Which of 11 crystals of space group P-1 has a band gap of 1.9 eV, within 0.2 eV? I calculate the band gap one candidate at a time with HSE06 in VASP. Before these calculations, all structures were relaxed with r2SCAN.

Each candidate's mean atomic mass is known in advance. The table gives it.

```
candidate	mean atomic mass (u)
ZrTiSi4	41.9
Zn2PHO5	27.0
CuWS4	62.6
CsP2H5O8	20.5
Mg4Zn2CoNiF16	27.1
V2GaBiO8	42.4
ScTaO4	48.3
Mg2ZnCoF8	27.1
Sr2ZrHfP4	71.1
TaVO5	44.6
RuP3	48.5
```

I rely on a trend from earlier results for crystals of space group P-1: those whose mean atomic mass is higher mostly have a band gap that is smaller. The search begins with CuWS4, with a band gap of 0.0 eV. The result is below the target. Next is RuP3, whose mean atomic mass is lower at 48.5 u. It gives 1.9 eV. The result is close enough to 1.9 eV. I take this crystal as the answer.